**Finding the strain along a shortest lattice vector under uniaxial stress at which MgSnS2 (single layer) reaches the wanted minimum direct gap**

The question here is at which strain along a shortest lattice vector under uniaxial stress the minimum direct gap of MgSnS2 (single layer) reaches 3.111 eV, within 0.004 eV. I answered it with GLLB-SC calculations in GPAW 26.7.0. I should mention that the geometries were relaxed with r2SCAN before these calculations were done. I should say that runs are possible at 0, +1, +2 and +4 % and at nothing in between.

The first run was at 0 %, with a result of 3.195 eV. The first run was at one end of the available settings, and its result came out too high. That leaves only the settings on one side, so the next run used +2 %, which gives 3.171 eV. Since the last step helped but didn't go far enough, I continued to +4 %. The result was 3.108 eV. That meets the target within the tolerance, so there was no need to go further. In all, the search used three runs.

For reference, this is the full list of runs, in the same order as they were carried out.

| strain (%) | minimum direct gap (eV) |
|---|---|
| 0 | 3.195 |
| 2 | 3.171 |
| 4 | 3.108 |